To find the pressure at which CuHgAs (P4/nmm) has a lattice parameter c of 7.249 Å (within 0.008 Å), I did a series of PET-MAD-S 1.6 runs with UPET 0.3.1. The calculations can only be run at 0, 1.5, 3 and 6 GPa.

I started at 0 GPa, which gave 7.292 Å.

Because pressure usually shortens the lattice parameters, a value that is too high tells you which side of the range to search. I therefore went to 1.5 GPa and got 7.245 Å.

That falls within the tolerance, so no further runs were needed.

Interpolating between the runs, exactly 7.249 Å would be reached at about 1.37 GPa.